### Which of the crystals of space group Imma reaches the wanted volume per atom

Among 10 crystals of space group Imma, which has a volume per atom of 13.5 Å³, within 0.2 Å³? To find out, we calculated the volume per atom of one candidate at a time with PBE+U in VASP.

The mean atomic mass of every candidate is known in advance and is listed below.

```
candidate  mean atomic mass (u)
MnAlInO4                   37.2
EuRh3Ge2                  101.0
Na2GaNiF7                  27.9
NaSrMn2F7                  32.1
RbNiBiF6                   51.9
Gd2InSbO7                  60.3
CsVCdF6                    45.6
CsZnFeF6                   40.9
TiMnCdO4                   39.9
CsCdFeF6                   46.1
```

Among crystals of space group Imma, a higher mean atomic mass mostly goes with a larger volume per atom, according to earlier results. This guides which candidate to try next. The first candidate is EuRh3Ge2, whose volume per atom comes out as 17.8 Å³. This is above the target, so we turned to Gd2InSbO7, whose mean atomic mass of 60.3 u is lower. Its result is 13.6 Å³. This crystal satisfies the target of 13.5 Å³, which ends the search.